# Screening of crystals that contain selenium for a target isotopically pure lattice thermal conductivity at 300 K

From a set of 8 crystals that contain selenium, a crystal with an isotopically pure lattice thermal conductivity at 300 K of 247 W/(m K), within 1 W/(m K), is to be found by successive r2SCAN calculations with VASP. Earlier calculations provide the Debye temperature of every candidate, and these values are collected below.

| candidate | structure | elastic Debye temperature (K) |
|---|---|---|
| Rb2Se | antifluorite | 137 |
| BeSe | zinc blende | 465 |
| Cd4Se3S | P-43m | 191 |
| MgSe | zinc blende | 264 |
| Mg2SeS | P3m1 | 307 |
| MgSe | rock salt | 403 |
| Mg2SeS | P-4m2 | 309 |
| Cd2TeSe | P-4m2 | 170 |

Candidates are selected on the basis that, for crystals that contain selenium, earlier results mostly link a higher Debye temperature with a higher isotopically pure lattice thermal conductivity at 300 K. The first candidate, Rb2Se, yields an isotopically pure lattice thermal conductivity at 300 K of 2 W/(m K). A higher Debye temperature is sought next because the value is too low, and BeSe, with a Debye temperature of 465 K, gives 247 W/(m K). The target of 247 W/(m K) is thus met by this crystal, and no further candidates were examined.